At which biaxial strain in the (001) plane does the strain normal to the plane of K6TaNbSe16 (C2) come to −1.466 %, within 0.300 %? We answer this with calculations using SevenNet-0 in SevenNet 0.13.0. Calculations were possible only at -2, -1, +1 and +2 %.

The first run, at −1 %, gives 1.678 %.

The value so far is too high. Since a crystal that is stretched in a plane usually gets thinner across it, the next setting should lie on the side that corrects this, so we try +1 %, which gives −1.671 %.

With this result inside the tolerance, we can stop the search.

Between the runs, an interpolation gives about +0.88 % for exactly −1.466 %.